This search looks for the biaxial strain in the (001) plane that brings the volume per atom of AsTe (rock salt) to 25.118 Å³ within 0.040 Å³. All runs use revTPSS in VASP. Runs are possible at -1, -0.5, 0, +0.5 and +1 % only, so the answer has to be one of these settings.

The first run, at 0 %, gives 25.323 Å³. It is known that stretching a crystal usually gives it more volume. With the current value too high, this points to -0.5 %, and the result there is 25.124 Å³. With this value inside the tolerance, the search stops after two runs.